Search among crystals that contain magnesium for a chosen density

This section describes a search among 11 crystals that contain magnesium for a density of 4.98 g/cm³, within a tolerance of 0.10 g/cm³. Each candidate was calculated in turn with PBE as implemented in VASP 6.6.1. Before the search, the mean atomic mass of each candidate was already available. It is listed below.

```
candidate	mean atomic mass (u)
MgAl10In (C2/m)	34.1
Mg5PbTe5Se (P3m1)	87.1
Mg2Cd4SeS5 (P3m1)	61.5
MgMn6Sn6 (P6/mmm)	82.0
SrMgCl4 (R-3m)	42.3
Mg4Hf2SiSnN8 (P1)	44.6
MgHg2Te2Se (I-4m2)	126.6
CaMgO2 (Fd-3m)	24.1
MgSiN2 (I-42d)	20.1
K2MgZrO4 (F-43m)	32.2
Mg3Cd3Te5S (P31m)	90.0
```

In earlier results for crystals that contain magnesium, the mean atomic mass and the density mostly rise together, so that a higher mean atomic mass goes with a higher density. We use this to pick candidates.

The search begins with Mg5PbTe5Se. Its density is 4.13 g/cm³. The result falls short of the target, which points to a crystal with a higher mean atomic mass. For Mg3Cd3Te5S, with 90.0 u, the value is 4.50 g/cm³. This is too low, so the next candidate should have a higher mean atomic mass. We chose MgHg2Te2Se, with a mean atomic mass of 126.6 u, which gives 6.18 g/cm³. Taken together, the results so far and the rule that guided the search place the wanted crystal at a mean atomic mass between 90.0 u and 126.6 u. None of the candidates not yet computed falls within this interval, so the search ends here. The closest result was obtained for Mg3Cd3Te5S, at 4.50 g/cm³.